This part records a search among 9 crystals that contain cobalt for a formation energy of -0.2460 eV/atom, within 0.0300 eV/atom. Each candidate was calculated on its own with LDA in CP2K.

For all candidates the mean atomic mass was known beforehand, as listed here.

```
candidate      structure  mean atomic mass (u)
KAl9Co2           P6/mmm                  33.3
Co3Pb2              R-3m                 118.2
ZrCoSb      half-Heusler                  90.6
CoNi3Si8            Imma                  38.3
CoTe           NiAs type                  93.3
Co3Ni2Si10          C2/m                  38.3
CoSi               P2_13                  43.5
MnCoSe      half-Heusler                  64.3
CaMgCo4O8           Amm2                  30.6
```

For crystals that contain cobalt, the earlier data suggest a pattern: the mean atomic mass and the formation energy mostly rise together. So when I needed a higher formation energy, I looked at candidates with a higher mean atomic mass. I started with Co3Pb2, whose formation energy came out as 0.3305 eV/atom. The value lies above the target, so I went on to ZrCoSb, whose mean atomic mass is lower (90.6 u). It gave -0.8014 eV/atom. The result was below the target, so the next run was CoTe, with its higher mean atomic mass of 93.3 u. It gave 0.0121 eV/atom. After three runs, I stopped the search without a match. Judging from the results so far and the rule that guided the search, the wanted crystal should have a mean atomic mass between 90.6 u and 93.3 u, but none of the untried candidates lies in that range. The closest result was that of CoTe, at 0.0121 eV/atom.